Using PET-OMAD-S in UPET, I calculate the maximum zone-centre phonon frequency without LO shift of 13 crystals of space group R-3m that contain selenium one at a time until one reaches 149 cm⁻¹ within 5 cm⁻¹.

From earlier calculations I already have the mean nearest-neighbour distance for every candidate:

```json
[
  {"candidate": "CsBiSe2", "mean nearest-neighbour distance (Å)": 3.103},
  {"candidate": "Pb2SeS", "mean nearest-neighbour distance (Å)": 2.982},
  {"candidate": "Pb8TeSeS6", "mean nearest-neighbour distance (Å)": 2.978},
  {"candidate": "NaYSe2", "mean nearest-neighbour distance (Å)": 2.886},
  {"candidate": "Ge2SeS", "mean nearest-neighbour distance (Å)": 2.705},
  {"candidate": "MgCdSe2", "mean nearest-neighbour distance (Å)": 2.759},
  {"candidate": "RbScSe2", "mean nearest-neighbour distance (Å)": 2.877},
  {"candidate": "NaGaSe2", "mean nearest-neighbour distance (Å)": 2.702},
  {"candidate": "Zn7Te6Se", "mean nearest-neighbour distance (Å)": 2.784},
  {"candidate": "LiYSe2", "mean nearest-neighbour distance (Å)": 2.802},
  {"candidate": "SnPbSe2", "mean nearest-neighbour distance (Å)": 2.998},
  {"candidate": "RbLuSe2", "mean nearest-neighbour distance (Å)": 2.961},
  {"candidate": "KYSe2", "mean nearest-neighbour distance (Å)": 2.959}
]
```

Earlier results for crystals of space group R-3m that contain selenium show that those with a larger mean nearest-neighbour distance mostly have a smaller value of maximum zone-centre phonon frequency without LO shift. I use this to choose the next candidate. I start with Ge2SeS, which gives 187 cm⁻¹. Above the target. A crystal with a larger mean nearest-neighbour distance comes next, LiYSe2 with 2.802 Å, giving 277 cm⁻¹. With LiYSe2 the result went the wrong way, which shows that the mean nearest-neighbour distance is not the only factor. I carry on. Since that's too high, we look for a larger mean nearest-neighbour distance. For CsBiSe2 the mean nearest-neighbour distance is 3.103 Å, and the result is 147 cm⁻¹. This crystal meets the target, and I end the search.